## Finding the biaxial strain in the (010) plane that gives NdTaO4 (P2/c) a chosen volume per atom

Using PET-OMat-S in UPET 0.3.1, we vary the biaxial strain in the (010) plane for NdTaO4 (P2/c) until its volume per atom comes to 13.511 Å³, within 0.030 Å³. Keep in mind that runs can be done only at -2, -1, 0, +1 and +2 %.

We start at −2 % and obtain 13.255 Å³. Our value is too low. It is known that stretching a crystal usually gives it more volume. Following that, we try −1 % and obtain 13.388 Å³. A straight line through the last two runs reaches the target at about −0.1 %. The nearest available setting is 0 %, which gives 13.521 Å³. This is within the tolerance, so the search ends here.